This search looks for the biaxial strain in the (0001) plane at which the in-plane stress of GeSn2Te2Se (P-3m1) equals -0.361 GPa, with a tolerance of 0.080 GPa. The calculations are done with PET-OMAD-S in UPET. No setting other than -1.6, -0.8, +0.8 and +1.6 % is available for a run.

Run one is made at -1.6 % and gives -0.886 GPa.

The current result is too low, and more stretching needs more tensile stress. This points to -0.8 % as the next setting. The run there gives -0.412 GPa. This meets the tolerance. The search is complete.